Which of 12 crystals that contain titanium has a mean nearest-neighbour distance of 2.7847 Å, within 0.0300 Å? The mean nearest-neighbour distance is calculated with PBE in VASP, one candidate at a time.

The following table gives the known mean atomic mass of every candidate.

| candidate | structure | mean atomic mass (u) |
|---|---|---|
| HfTi2N3 | P-3m1 | 53 |
| YTiAl2O6 | P4/mmm | 29 |
| LiTi4TlO8 | F-43m | 38 |
| TiPd3 | Cu3Au type | 92 |
| TiAgPd2 | Pmmn | 92 |
| Zr2Ti3N5 | R-3m | 40 |
| HfTi3O8 | P2 | 38 |
| TiO2 | P3_221 | 27 |
| TiNbH4 | P4/mmm | 24 |
| HfTi2NbSi4 | Pmmm | 60 |
| SrTiO3 | R3m | 37 |
| TiTaAl2Co4 | P4/mmm | 65 |

The choice is guided by a trend seen in earlier results for crystals that contain titanium: where the mean atomic mass is higher, the mean nearest-neighbour distance is mostly larger.

For HfTi2N3, chosen first, the result is 2.1661 Å.

The last value is too low. Choosing a higher mean atomic mass leads to TiPd3, with a mean atomic mass of 92 u, which gives 2.7740 Å.

Its result lies within the tolerance, so this is the crystal that was looked for.